**Finding the biaxial strain in the (0001) plane that gives InAlN2 (P3m1) its target volume per atom**

We want the biaxial strain in the (0001) plane at which the volume per atom of InAlN2 (P3m1) comes to 13.44 Å³, give or take 0.01 Å³. Calculations with LAK in VASP 6.6.1 should tell us. The choice is restricted to the settings we can actually run, which are -0.5, 0, +0.5 and +1 %.

Our first run is at 0 %. It comes out at 13.25 Å³.

So far the result is too low. We know that stretching a crystal usually gives it more volume, so that points to +0.5 % as the next setting. It gives 13.34 Å³.

The straight line through the two most recent runs hits the target around +1.06 %. At +1 %, the nearest available setting, we get 13.44 Å³.

That is inside the tolerance, so the search stops here after three runs.